In this exercise, the maximum zone-centre phonon frequency without LO shift of 13 crystals that contain silver is calculated candidate by candidate with PET-OMat-S in UPET 0.3.1, until one is found at 227 cm⁻¹ within 20 cm⁻¹.

Each candidate's mean atomic mass is known already, and the table below lists it.

| candidate | mean atomic mass (u) |
|---|---|
| Cu2Ag7Sn3 (P3m1) | 103.2 |
| In2Ag3Bi2 (C2/m) | 138.7 |
| Cs5AgSe3 (P-62m) | 112.1 |
| Ag3Au (Cmmm) | 130.1 |
| TaAgN2 (R-3m) | 79.2 |
| MnFeAgO4 (Imma) | 40.4 |
| Co2CuAg (P2/m) | 72.3 |
| Hf2FeAgO6 (R3) | 61.7 |
| InAgSn (Cm) | 113.8 |
| Ti2Al3AgRu4 (P4mm) | 68.9 |
| Ni3Ag3Sn2 (R3m) | 92.1 |
| CuAgSnBi (P3m1) | 124.8 |
| LaNiAg (P-62m) | 101.8 |

Since earlier results for crystals that contain silver show that a higher mean atomic mass mostly accompanies a lower maximum zone-centre phonon frequency without LO shift, we let the mean atomic mass guide the choice. We begin with Cs5AgSe3, for which the calculation gives 140 cm⁻¹. As the result is too low, we proceed to LaNiAg, whose mean atomic mass of 101.8 u is lower. The calculation gives 189 cm⁻¹. The last two results suggest, on a straight line, a mean atomic mass of about 93.8 u. We therefore calculate Ni3Ag3Sn2, whose mean atomic mass of 92.1 u is the closest remaining, and obtain 191 cm⁻¹. Since the value is too low, the next candidate should have a lower mean atomic mass. We choose TaAgN2 (79.2 u), which gives 706 cm⁻¹. With these results in hand, the search ends without a match. Taken together with the rule that guided the search, the evidence places the wanted crystal's mean atomic mass between 79.2 u and 92.1 u, yet none of the untried candidates falls in that interval. The closest value found was that of Ni3Ag3Sn2, at 191 cm⁻¹.